The aim is to find the biaxial strain in the (001) plane at which PaYO4 (I4_1/amd) has a minimum direct gap of 2.732 eV, within 0.020 eV. The runs were made with PBEsol in VASP. Runs are possible at 0, +1.5, +3 and +4.5 %, and not at any setting in between.

The search starts at 0 %, with a result of 3.182 eV. The search began at the edge of the available settings, where the result came out too high. This leaves one direction open, and the run with +3 % gives 2.889 eV. A straight line through the last two runs reaches the target at about +4.6 %. The nearest available setting is +4.5 %, which gives 2.726 eV. This is within the tolerance of the target, so the search ends after three runs.

The table below lists every run described above, in the order in which it was made.

```
strain (%)  minimum direct gap (eV)
0                             3.182
3                             2.889
4.5                           2.726
```